Matching a wanted band gap within a set of crystals of 5 elements

The task is to find, among 12 crystals of 5 elements, a crystal with a band gap of 2.79 eV, within 0.20 eV. We calculate the band gap for one candidate after another, with PBEsol in ABINIT.

The table below summarizes the mean nearest-neighbour distance of each candidate, taken from earlier calculations.

```
candidate,mean nearest-neighbour distance (Å)
Al2GaInSbAs3 (Amm2),2.496
BaSrTiSnO6 (I-4),2.121
Al3Ga3SbAs3P2 (Cm),2.418
CaYScTe2Se2 (P2/m),2.789
SrCaHfGeO6 (F-43m),2.073
HfSiGeSnO8 (I-4m2),1.760
ZrHf2Si4SnO16 (P-4m2),1.709
Li2H4BrClO2 (P2_1/m),1.440
KPH2SO3 (Cm),1.499
ZrHfSiGeO8 (I-4),1.785
BaNaZrTaO6 (F-43m),2.173
YScAlInO6 (R3),1.991
```

Earlier results for crystals of 5 elements show that those with a larger mean nearest-neighbour distance mostly have a smaller band gap. We use this to guide the choice of candidates.

1. The first candidate is ZrHfSiGeO8, and its band gap comes out as 4.32 eV.
2. This is too high, so we turn to a crystal with a larger mean nearest-neighbour distance: BaNaZrTaO6, whose mean nearest-neighbour distance is 2.173 Å. It gives 2.71 eV.

The result lies within the tolerance, which makes this the crystal sought. No further candidates need to be checked.